### Determination of the share of S replaced by Te that yields a target lattice parameter c in InBiS3 (R3m)

Calculations with r2SCAN+D3(BJ) in VASP are used to find the share of S replaced by Te at which the lattice parameter c of InBiS3 (R3m) is 10.002 Å, within 0.010 Å. Calculations can be carried out only at 0, 33.3, 50, 83.3 and 100 %.

A first calculation at 83.3 % gives 10.463 Å. The first result lies above the target, but the direction in which to proceed cannot be inferred from one run. At 50 %, the value is 9.998 Å.

This run satisfies the target of 10.002 Å: 50 % gives 9.998 Å. The search required two runs. The setting at which the value would be exactly 10.002 Å is estimated by interpolation as about 50.3 %.